The effective hole mass of crystals of four elements and the choice of a candidate

The aim is to find, among 13 crystals of four elements, one with an effective hole mass of 0.77 mₑ within 0.10 mₑ. Candidates are calculated one at a time with PBE in VASP 6.6.1.

Values of band gap from prior calculations are available for all candidates:

| candidate | structure | band gap (eV) |
|---|---|---|
| La2GePbO6 | I4/m | 1.64 |
| SiGe2SnO8 | P3 | 2.95 |
| BaTiSO2 | Pm | 1.73 |
| Ga5SbAsP3 | P1 | 0.80 |
| MgZnSnO4 | Pmma | 1.25 |
| Pb5Te3SeS | I4mm | 0.53 |
| Zn5Te2SeS2 | Imm2 | 0.96 |
| ZnPb3Te3Se | R3m | 0.63 |
| Al6SbAs4P | Cm | 1.28 |
| Al6Ga2P7N | Cm | 0.60 |
| Al4Sb2AsP | Cm | 0.94 |
| Na2TaNbO6 | C2 | 3.86 |
| Mg2PbSe2S | P-3m1 | 1.07 |

The choice is guided by earlier results for crystals of four elements: in these, a larger band gap mostly accompanies a larger effective hole mass. First, SiGe2SnO8 is calculated, giving 2.83 mₑ. As the value is above the target, Al4Sb2AsP is tried next, having a smaller band gap (0.94 eV). It yields 0.22 mₑ. By a linear estimate from the last two results, the target corresponds to a band gap of about 1.36 eV. The nearest remaining candidate is Al6SbAs4P, at 1.28 eV. It gives 0.24 mₑ. As the value is below the target, BaTiSO2 is tried next, having a larger band gap (1.73 eV). It yields 0.74 mₑ. With the target at 0.77 mₑ, this result is close enough, and the search concludes with this crystal.